# Searching films with (010) faces that contain sulfur for a wanted ionisation energy

Out of 13 films with (010) faces that contain sulfur, which one has an ionisation energy of 5.851 eV (within 0.060 eV)? To find out, we calculated the ionisation energy for the candidates one after the other, using PBEsol in Quantum ESPRESSO. For each candidate, the band gap is known from previous calculations:

\begin{tabular}{lrrr}
\hline
candidate & crystal structure & film & band gap (eV) \\
\hline
GaBSO2(010) & Ima2 & 13.5 Å & 1.2 \\
Zn2SeS(010) & Cm & 9.7 Å & 2.2 \\
Ge3Sn2Te3S2(010) & Cm & 8.3 Å & 0.7 \\
Hg3SeS2(010) & Cm & 12.6 Å & 0.3 \\
Si2P2S(010) & Cmc2\_1 & 12.5 Å & 1.2 \\
Pb2TeS(010) & C2/m & 17.6 Å & 0.7 \\
Pb5SeS4(010) & Immm & 11.9 Å & 1.0 \\
Hg2SeS(010) & Cm & 8.5 Å & 0.9 \\
Zn2Cd3S5(010) & Cm & 4.0 Å & 2.3 \\
HfSnS4(010) & Pc & 18.9 Å & 0.5 \\
Zn5SeS4(010) & Cm & 7.7 Å & 2.3 \\
Na2SO4(010) & Fddd & 9.8 Å & 4.5 \\
BaCSNCl(010) & P2\_1/m & 9.2 Å & 4.0 \\
\hline
\end{tabular}

Earlier results for films with (010) faces that contain sulfur show that those with a larger band gap mostly have a higher ionisation energy. We used this to guide which candidate to try. First we calculated Pb2TeS(010): 4.672 eV. Since this is too low, the next candidate should have a larger band gap. We chose Zn2Cd3S5(010) (2.3 eV) and got 5.974 eV. A linear estimate based on the last two results gives a band gap of about 2.1 eV. Of the remaining crystals, Zn2SeS(010) is closest at 2.2 eV, and its result is 5.874 eV. This matches 5.851 eV within the tolerance, so the search is over.